W3MoSe8 (Imm2): adjusting biaxial strain in the (010) plane to reach a target density

Target: a density of 9.556 g/cm³ for W3MoSe8 (Imm2), with a tolerance of 0.020 g/cm³. The setting to vary is the biaxial strain in the (010) plane, and the calculations use GFN1-xTB in tblite. The settings available for the runs are -2.25, -1.5, -0.75 and 0 %, and no others.

The search opens with a run at −0.75 %, which gives 9.420 g/cm³. The current value is too low. From physics, stretching a crystal usually lowers its density. That points us to −1.5 %, and the run gives 9.545 g/cm³. That result is close enough to the target of 9.556 g/cm³, and we stop after two runs.